Dependence of the minimum direct gap of ZrHfSi2O8 (Amm2) on pressure

For ZrHfSi2O8 (Amm2), the pressure that gives a minimum direct gap of 5.81 eV within 0.02 eV is determined with GLLB-SC, using GPAW. Structural relaxation had been carried out separately, with PBE+D3(BJ), prior to these calculations. Only the settings 0, 1.5, 3 and 6 GPa are available for runs.

The first run, at 0 GPa, gives 6.02 eV. 3 GPa was chosen next and gave 5.81 eV. It was selected because the first run, made at an extreme setting, gave a value that was too high, which leaves only the settings on one side. The result is close enough to 5.81 eV, so the search is ended. In total, two runs were made.